One at a time, 9 crystals of three elements are calculated with PBEsol in the unnamed code until one shows a phonon-limited resistivity at 300 K of 16 μΩ cm, within 1 μΩ cm. Earlier calculations provide the Drude plasma energy for every candidate, as collected in the following table.

| candidate | structure | Drude plasma energy (eV) |
|---|---|---|
| Al2RhRu | Heusler | 6.301 |
| Al2Cu3Ag | P3m1 | 7.252 |
| TaNb2Mo3 | P4/mmm | 8.052 |
| Ru3WSi2 | P4/mmm | 5.571 |
| Zr2CN | P-3m1 | 4.394 |
| YTiSn | P4/nmm | 2.426 |
| VWSi4 | Cmmm | 3.772 |
| AlMoC2 | P-6m2 | 5.817 |
| NiCu2Pt | I4/mmm | 5.901 |

For crystals of three elements, earlier results indicate that the phonon-limited resistivity at 300 K is mostly lower where the Drude plasma energy is higher. The search uses this as a guide.

1. For Al2Cu3Ag, the first candidate, the result is 7 μΩ cm.
2. Next, because the value is too low, comes Al2RhRu, whose Drude plasma energy of 6.301 eV is lower. Its result is 3 μΩ cm.
3. Contrary to the rule of thumb, Al2RhRu moved the result away from the target. The Drude plasma energy therefore does not decide everything, and the search continues. Next, because the value is too low, comes Ru3WSi2, whose Drude plasma energy of 5.571 eV is lower. Its result is 16 μΩ cm.

Since this is within the tolerance of the target value, this crystal is the one that was looked for, found after three runs.